# Choosing the biaxial strain in the (001) plane for a target volume per atom in KZnF3 (cubic perovskite)

This section looks for the biaxial strain in the (001) plane that brings the volume per atom of KZnF3 (cubic perovskite) to 13.43 Å³ within 0.01 Å³. Each run is a PBEsol calculation in Quantum ESPRESSO 7.5. The available settings are -0.5, 0, +0.5 and +1 %. Nothing in between can be computed.

At 0 %, our first calculation gives 13.26 Å³.

A value that is too low has to be corrected, and because stretching a crystal usually gives it more volume, the correction means going to +1 %. That run gives 13.43 Å³. That is close enough to 13.43 Å³, and the search ends after two runs.